**Going through films with (010) faces for one with the wanted electron affinity**

Which of these 13 films with (010) faces has an electron affinity of 2.17 eV, give or take 0.10 eV? We work through them one by one with PBE+D3 runs in CP2K. All geometries had been relaxed with PBE before this step. Each candidate's band gap is known from previous calculations and listed below.

```
candidate             crystal structure                     film  band gap (eV)
GaInS3(010)                          Cm                    3.8 Å          2.220
GaInAsP(010)                         Cm                    6.2 Å          1.048
Al5Ga5In5Sb6As9(010)                  –  10 Å, Sb at the surface          0.276
AlGaInAs3(010)                        –  10 Å, As at the surface          0.796
Ag2O3(010)                         Fdd2                    6.5 Å          0.149
Al2Ga2InAs5(010)                     Cm                    4.1 Å          1.749
Ge2SnN4(010)                     P2_1/m                    6.4 Å          0.555
Bi3SbTe5Se(010)                      Cm                    8.6 Å          0.836
BaSeS(010)                           Cc                    9.9 Å          1.138
SiCO4(010)                           Cc                    3.9 Å          5.941
KSb(010)                         P2_1/c                    7.1 Å          0.215
BaCa2F6(010)                       Immm                   11.7 Å          5.122
SiO2(010)                        Pna2_1                    7.1 Å          3.873
```

Earlier work on films with (010) faces suggests a rule of thumb: where the band gap is larger, the electron affinity is mostly smaller. We follow it here.

1. First candidate: Al2Ga2InAs5(010), with an electron affinity of 3.67 eV.
2. The last result is above the target, so the search moves to a larger band gap. SiO2(010), with 3.873 eV, gives 4.24 eV.
3. Not what the rule of thumb predicted: SiO2(010) is further off. Band gap isn't everything here. On to the next. Since the value exceeds the target, the next candidate is SiCO4(010), whose band gap is larger at 5.941 eV. Its result is 2.24 eV.

This one fits 2.17 eV within the tolerance, so the search ends here after three runs.